Which of 10 crystals of three elements has a band gap of 3.3 eV, within 0.1 eV? The band gap is calculated for one candidate at a time, with r2SCAN in the unnamed code.

Earlier calculations provide the formation energy of every candidate. The values are shown below.

| candidate | structure | formation energy (eV/atom) |
|---|---|---|
| LaGaRu | P4/nmm | -0.606 |
| Al2CuMo2 | I4mm | -0.051 |
| SrCa2O3 | Immm | -2.929 |
| Al2AsP | R-3m | -0.322 |
| NaGaS2 | I-42d | -1.153 |
| Sc3Ga5N8 | P3m1 | -1.050 |
| Ge2SeS | P4/mmm | -0.131 |
| Na3CrI6 | P-31c | -1.253 |
| Nb4C3N | Fmm2 | -0.541 |
| Sn2Se3S | C2 | -0.398 |

In the earlier results for crystals of three elements, the band gap was mostly smaller for crystals whose formation energy is higher. This trend guided the order in which candidates were examined. First, Sn2Se3S is calculated, giving a band gap of 1.8 eV. Since the value is too low, a candidate with a lower formation energy is chosen. Na3CrI6 (-1.253 eV/atom) gives 1.6 eV. Contrary to the rule of thumb, Na3CrI6 lies further from the target. The formation energy alone therefore does not decide the result, and the search goes on. A crystal with a lower formation energy is required, as the last value is too low. SrCa2O3, whose formation energy is -2.929 eV/atom, yields 3.4 eV. The target of 3.3 eV is matched within the tolerance by this crystal, and the search was closed after three runs.